## Finding a target surface energy among films that contain vanadium

Among 11 films that contain vanadium, which one has a surface energy of 1.10 J/m² (within 0.09 J/m²)? We compute candidates singly with LDA in VASP. Earlier calculations supply the mean nearest-neighbour distance for all candidates. We list them in the table below.

| candidate | crystal structure | film | mean nearest-neighbour distance (Å) |
|---|---|---|---|
| Sc2VN3(10-10) | P-3m1 | 7.9 Å | 2.0136 |
| TaVC2(10-10) | R-3m | 3.5 Å | 2.0179 |
| VIrO4(100) | Cmmm | 9.4 Å | 1.8771 |
| VO2(100) | rutile | 6.8 Å | 1.7995 |
| TaV2W3(010) | Cmmm | 8.9 Å | 2.6168 |
| VNi2(001) | Immm | 11.1 Å | 2.4456 |
| VTl2CS(11-20) | P-6m2 | 3.4 Å | 2.2715 |
| VRuO4(010) | P2_1/c | 7.1 Å | 1.8311 |
| VN(110) | zinc blende | 4.6 Å | 1.8323 |
| VWO4(010) | Cmmm | 10.1 Å | 1.8917 |
| TiVCo2Si2(010) | P2_1/m | 3.6 Å | 2.2677 |

Earlier results on films that contain vanadium guide the search. In that group, crystals whose mean nearest-neighbour distance is larger mostly have a higher surface energy. TaVC2(10-10) comes first. Its surface energy is 3.24 J/m². The value lies above the target, so the next candidate has a smaller mean nearest-neighbour distance: VO2(100) at 1.7995 Å, giving 1.09 J/m². With this the target 1.10 J/m² is reached, and this crystal is our answer. The search uses two runs.